At which pressure does the density of BP (zinc blende) reach 3.24 g/cm³, within 0.04 g/cm³? Calculations with r2SCAN in the unnamed plane-wave code answer this. Each candidate setting must come from this list: -2, -1, 0, 1.8, 4.2, 9, 18, 30, 45 and 60 GPa.

Starting at -2 GPa, we get 2.94 g/cm³.

The value so far is too low. Since pressure raises the density, the next run moves to 4.2 GPa, which gives 3.04 g/cm³.

A straight line through the last two runs reaches the target at about 16.6 GPa. The nearest available setting is 18 GPa, and it gives 3.25 g/cm³.

The value falls inside the tolerance around the target, which ends the search after three runs.